# Reaching a set elastic constant C44 in TiSi3C4 (P-4m2) by changing the biaxial strain in the (001) plane

The question is at which biaxial strain in the (001) plane the elastic constant C44 of TiSi3C4 (P-4m2) reaches 85.98 GPa, within 2.00 GPa. We answer it with PBEsol calculations in Quantum ESPRESSO. The available runs are at -2, -1, 0, +1 and +2 % only.

The first calculation is at 0 %, and it gives 74.59 GPa. Too low, and with a single point the direction is unclear. A second run at -1 % gives 61.66 GPa. From the last two runs, a straight line gives about +0.9 %. Closest available is +1 %, which gives 84.77 GPa. That is inside the tolerance. No further runs are needed.

Laid out in one table, in the order they were done, the runs look like this:

```
strain (%)  C44 (GPa)
0               74.59
-1              61.66
1               84.77
```